The aim is to find the biaxial strain in the plane normal to [001] that brings the volume per atom of La (P6_3/mmc) to 37.51 Å³, with a tolerance of 0.01 Å³. Runs were done with PBE in the unnamed code. It should be kept in mind that calculations are possible at -2.46, -0.78, 0, +0.41, +0.46 and +2.05 % and at no other settings.

The initial run was done at 0 % and yields 37.27 Å³. The value so far is too low. Since stretching a crystal usually gives it more volume, the next run uses +0.41 %, which gives 37.51 Å³. The result is close enough to the target of 37.51 Å³, and two runs were needed in total.